**Cd2SeS (P3m1): solving for the share of Se replaced by Te that yields a given volume per atom**

Goal of this workflow: a volume per atom of 27.745 Å³ (within 0.200 Å³) for Cd2SeS (P3m1), reached by adjusting the share of Se replaced by Te. Each run is a PBE calculation in the unnamed plane-wave code. You can choose from 0, 33.3, 66.7 and 100 %. Other settings cannot be run.

The first run, at 33.3 %, gives 28.819 Å³.

Too high so far. A second run at 66.7 % will show which direction to take, and it gives 29.844 Å³.

The last step went the wrong way, so we turn around and try 0 %, on the other side. It gives 27.847 Å³.

Since the value is within the tolerance, the workflow stops at this point.

Here is the full list of runs described above, from first to last.

| share replaced (%) | volume per atom (Å³) |
|---|---|
| 33.3 | 28.819 |
| 66.7 | 29.844 |
| 0 | 27.847 |